## Finding the thickness of a film with (010) faces that gives VW2Si6 (Immm) a target surface energy

For VW2Si6 (Immm), find the thickness of a film with (010) faces that gives a surface energy of 2.701 J/m², within 0.003 J/m². Method PBEsol, program GPAW 26.7.0. Settings other than 3.9, 7.8, 11.7 and 15.6 Å cannot be run.

At 3.9 Å the result is 2.575 J/m².

With the first run at an end of the range and its value too low, only one direction is left. Running 7.8 Å gives 2.647 J/m².

Still short of the target. Continuing to 11.7 Å gives 2.695 J/m².

The step went the right way but not far enough. 15.6 Å gives 2.702 J/m².

This is within tolerance, and the search ends after four runs.